Target: a density of 7.74 g/cm³ ± 0.40 g/cm³, among 12 crystals that contain platinum. Each density is calculated individually with PET-OMAD-S in UPET.

The mean atomic mass is available for each candidate beforehand:

```
candidate      structure  mean atomic mass (u)
HgPt3         Cu3Au type                196.46
PtSb2               Pa-3                146.20
Pt2Mo               Immm                162.04
PdPtSiGe              Cc                100.55
Pt8SiGe3          P4/mmm                150.55
GaPt6Pb           P4/mmm                180.93
Tl2Pt10AsP          Pmmm                176.10
Co4Cu3PtO8          R-3m                 46.84
LuPtSb      half-Heusler                163.94
CdPtF6               R-3                 52.68
Al4Ni3Pt           Im-3m                 59.89
Pt4SiGe             C2/m                146.84
```

In earlier results for crystals that contain platinum, the density is mostly higher where the mean atomic mass is higher. The search relies on this within these crystals. The first candidate is HgPt3, with a density of 20.39 g/cm³. That is too high, so a crystal with a lower mean atomic mass comes next: Al4Ni3Pt, with a mean atomic mass of 59.89 u. It gives 7.94 g/cm³. This crystal matches the target of 7.74 g/cm³, and the search ends after two runs.